Among 13 crystals that contain copper, a crystal with a band gap of 1.39 eV (tolerance 0.10 eV) is sought. Each candidate is calculated separately with B1WC in VASP 6.6.1. Structures used in these calculations had been relaxed with r2SCAN.

Each candidate is listed with its mean atomic mass, which does not need to be calculated.

| candidate | structure | mean atomic mass (u) |
|---|---|---|
| CuCSN | R3m | 30.41 |
| GaCuSiSe4 | Aem2 | 68.18 |
| CdCu2SnSe4 | I-42m | 84.26 |
| CaCu2GeTe4 | I-4 | 93.77 |
| CuInS2 | P-4m2 | 60.62 |
| Cu2HgSiS4 | Pmn2_1 | 60.50 |
| Y2ScCu2AgO6 | C2 | 46.14 |
| Al2CuAgS4 | I-42m | 44.20 |
| InCuSeS | Pm | 72.35 |
| YCuO2 | R-3m | 46.11 |
| InCuSe2 | P-4m2 | 84.08 |
| CuAg2PSe4 | I-4 | 78.27 |
| Y2ScCuAg2O6 | C2 | 49.84 |

Selection rule, valid for crystals that contain copper: a higher mean atomic mass mostly indicates a smaller band gap, according to earlier results.

1. The first candidate is CdCu2SnSe4. Its band gap is 0.52 eV.
2. Below target. Selecting a lower mean atomic mass: InCuSeS, mean atomic mass 72.35 u, result 0.81 eV.
3. A straight line through the last two results puts the target at a mean atomic mass of about 48.53 u. Of the remaining candidates, Y2ScCuAg2O6 (49.84 u) comes nearest. It gives 3.56 eV.
4. Joining the last two results by a straight line gives a mean atomic mass of about 67.60 u for the target. The closest candidate left is GaCuSiSe4, at 68.18 u, which yields 1.40 eV.

This crystal is the one sought, and the search ends.